Our goal is a formation energy of -0.458 eV/atom, within 0.020 eV/atom, and the candidates are 9 crystals that contain gallium. Each is calculated separately with PET-OMAD-S using UPET.

The mean nearest-neighbour distance of every candidate is already known from earlier calculations, as the following table shows.

| candidate | structure | mean nearest-neighbour distance (Å) |
|---|---|---|
| GaAl3As4 | Cm | 2.457 |
| Ga3InSb3As | P3m1 | 2.604 |
| AlGa3In4N8 | Pm | 1.999 |
| Ga4In3As5P2 | R3m | 2.461 |
| Ga5SbAs4 | Imm2 | 2.469 |
| GaAlAs2 | Pmc2_1 | 2.452 |
| ScGaN2 | Pna2_1 | 1.978 |
| Al2GaIn3Sb6 | C2 | 2.707 |
| GaIn2Sb3 | I-4m2 | 2.743 |

In earlier results for crystals that contain gallium, a larger mean nearest-neighbour distance has mostly been accompanied by a higher formation energy. We use this trend to decide which of the candidates to examine.

1. For the first candidate, GaAlAs2, the formation energy is found to be -0.363 eV/atom.
2. That result is too high, so a crystal with a smaller mean nearest-neighbour distance comes next: AlGa3In4N8, whose mean nearest-neighbour distance is 1.999 Å. It gives -0.376 eV/atom.
3. Being above the target, the result points toward a smaller mean nearest-neighbour distance, so we calculate ScGaN2 (1.978 Å) and find -1.160 eV/atom.

The results gathered so far, read alongside the rule that steered the search, point to a mean nearest-neighbour distance somewhere between 1.978 Å and 1.999 Å for the crystal we are looking for. None of the remaining candidates lies in that range, so the search stops here. Of all the crystals computed, AlGa3In4N8 came nearest, at -0.376 eV/atom.